### Ag (fcc): volume per atom against share of Ag replaced by Pd

The volume per atom of Ag (fcc) should come to 14.99 Å³, within 0.09 Å³. Runs with LDA in Quantum ESPRESSO 7.5 search for the share of Ag replaced by Pd that gives it. The only available settings are 0, 25, 50, 75 and 100 %.

The first run, at 0 %, gives 16.04 Å³. Because the first run already sits at the end of the available range and its result is too high, the search continues on the one remaining side with 25 %, which yields 15.51 Å³.

A straight line through the two latest runs hits the target at about 50 %. At 50 %, the nearest available setting, the result is 15.04 Å³. This meets the target of 14.99 Å³ within tolerance, and no further runs are needed.